NbVN2 (Imm2): which thickness of a film with (100) faces gives a work function of 4.076 eV, to within 0.005 eV? Calculations with PBEsol in CP2K 2026.2 should answer this. Calculations are limited to the settings 4.3, 5.7, 7.1 and 8.5 Å.

The first calculation, at 4.3 Å, comes out at 3.894 eV. A value below the target at the end of the range leaves only one direction open. The run with 7.1 Å comes next and gives 4.086 eV. Between 4.3 Å and 7.1 Å the target must be crossed, so 5.7 Å next. Result: 4.073 eV. Inside the tolerance, so search finished. Total: three runs.